**How to pick, from crystals of two elements, a crystal with a given elastic constant C11**

Suppose we need a crystal with an elastic constant C11 of 267 GPa, within 8 GPa, and we have 8 crystals of two elements to choose from. The elastic constant C11 is calculated with SevenNet-0 in SevenNet 0.13.0, one candidate at a time. For each candidate we also know the mean nearest-neighbour distance from previous calculations. These values are collected in the following table.

```
candidate	mean nearest-neighbour distance (Å)
Fe3Sn (Fm-3m)	2.6132
Mg3Sb2 (P-3m1)	2.9104
WB3 (R-3m)	1.8804
GdCu (CsCl type)	3.0388
MgTe (zinc blende)	2.8194
NbC (zinc blende)	2.1055
ScAl (CsCl type)	2.9297
SiSn3 (P-4m2)	2.6977
```

Earlier work on crystals of two elements shows a trend that helps here, since a larger mean nearest-neighbour distance tends to come with a lower elastic constant C11. Following this trend, we can pick the next candidate more sensibly. A first calculation for GdCu gives 94 GPa. The result is too low. Following our rule, we turn to Fe3Sn, which has a smaller mean nearest-neighbour distance of 2.6132 Å, and obtain 132 GPa. To bring the value up toward the target, we pick a crystal with a smaller mean nearest-neighbour distance, namely NbC with 2.1055 Å. It yields 261 GPa. Since this result falls within the tolerance, we have found the crystal that matches 267 GPa, after three runs.